Finding the pressure at which Lu2Ge2O5 (P-3m1) reaches a target lattice parameter a

The question here is at which pressure the lattice parameter a of Lu2Ge2O5 (P-3m1) reaches 3.3638 Å, within 0.0020 Å, and we answer it with r2SCAN calculations in the unnamed code. Now, runs can be done at 0, 1.5, 3, 4.5 and 6 GPa, but not at any other setting.

Beginning at 0 GPa, the result is 3.3935 Å. What we have so far is too high. Physics helps here: pressure usually shortens the lattice parameters. Following that, the next setting is 3 GPa, and it gives 3.3728 Å.

A straight line through the last two runs reaches the target at about 4.3 GPa. The nearest setting we can use is 4.5 GPa, and it gives 3.3639 Å. So we have hit the target of 3.3638 Å within the tolerance, and it took three runs in total.

To keep track of everything, the table below collects every run described above, in the order it was made.

```
pressure (GPa)   a (Å)
0               3.3935
3               3.3728
4.5             3.3639
```